# Biaxial strain in the (100) plane as a means of setting the minimum direct gap of BaTiO3 (P4mm)

For BaTiO3 (P4mm), the biaxial strain in the (100) plane is sought that yields a minimum direct gap of 4.11 eV, with a tolerance of 0.01 eV. Answers are obtained from GLLB-SC calculations carried out with GPAW 26.7.0. The crystal structures entering these calculations had been optimized with PBEsol. The set of settings at which runs were possible comprises -1.5, -0.75, 0, +0.75 and +1.5 % and no others.

The search starts at 0 % and returns 4.06 eV.

This value is too low, and since a single run does not indicate the direction of change, a second run is made at +1.5 %. It gives 4.12 eV. This value lies within the tolerance, and the search therefore ends after two runs.